## A beginner's guide to choosing among films that contain oxygen by ionisation energy

The task is to pick, from 9 films that contain oxygen, the one whose ionisation energy is 7.567 eV within 0.060 eV. We work through the candidates one by one, using PBEsol in GPAW.

The table below lists the mean nearest-neighbour distance of each candidate, taken from earlier calculations.

\begin{tabular}{lrrr}
\hline
candidate & crystal structure & film & mean nearest-neighbour distance (Å) \\
\hline
TaVO5(010) & P2\_1/m & 9.3 Å & 1.79 \\
GeSnO4(010) & P2\_1/c & 7.4 Å & 1.88 \\
LuVO4(001) & I4\_1/a & 5.5 Å & 1.79 \\
HfTiO4(100) & Pmn2\_1 & 5.8 Å & 1.84 \\
HfO2(001) & Pbca & 15.1 Å & 2.06 \\
Mg3Zn2O5(001) & Immm & 22.5 Å & 2.08 \\
SiO2(100) & rutile & 8.4 Å & 1.74 \\
Sr2TiSnO6(100) & I4/m & 11.2 Å & 2.05 \\
Y2TeO6(10-11) & R-3 & 14.7 Å & 1.97 \\
\hline
\end{tabular}

When we look at earlier results for films that contain oxygen, a larger mean nearest-neighbour distance tends to go with a lower ionisation energy. That gives us a sensible way to choose.

We start with GeSnO4(010). The calculation gives 7.461 eV.

We are below the target, so we go to HfTiO4(100), whose mean nearest-neighbour distance of 1.84 Å is smaller. This gives 7.605 eV.

This lies within the tolerance, so the search ends with this crystal.